This entry tracks the search for the biaxial strain in the (0001) plane that brings the net spin moment per atom of NbFe2 (P6_3/mmc) to 0.846 μB, within 0.010 μB, using PBE calculations in GPAW 26.7.0. Keep in mind that results exist only at -1, 0, +1 and +2 %.

The search begins at 0 %, with a result of 0.731 μB.

This is too low. A single run can't tell us which way to move, so the next run is at +2 %, giving 0.840 μB. It is within the tolerance, so the search is done after two runs.